Finding the pressure that gives LaAuGe (P6_3mc) a chosen density

In this search, the setting that changes is the pressure, and the goal is a density of 9.68 g/cm³ for LaAuGe (P6_3mc), within 0.01 g/cm³. All runs use r2SCAN in the unnamed plane-wave code. The calculations can only be carried out at a fixed set of settings, namely 0, 0.5, 1, 1.5 and 2 GPa.

The search opens at 0 GPa, with a result of 9.45 g/cm³. It is known that pressure raises the density. Because the result obtained so far is too low, the next run uses 0.5 GPa, and it yields 9.51 g/cm³.

The last two points, joined by a straight line, suggest about 1.92 GPa. So the next run is at 2 GPa, the nearest setting, with a result of 9.68 g/cm³. This result is within the tolerance, which brings the search to an end.